Calculations with PBEsol in the unnamed code were run to find the biaxial strain in the (001) plane that brought the volume per atom of AlTlNi6N2 (P4/mmm) to 11.13 Å³ within 0.01 Å³. No runs could be made outside the settings 0, +0.75, +1.5 and +2.25 %.

The search started at 0 %, which gave 10.88 Å³. Because stretching a crystal usually gives it more volume, and because the value so far was too low, the search continued with +0.75 %. This run gave 10.96 Å³.

A straight-line estimate through the last two results gave roughly +2.34 %. Rounded to the nearest available setting, +2.25 %, this yielded 11.14 Å³. The result met the target of 11.13 Å³ within the tolerance, so no further runs were made.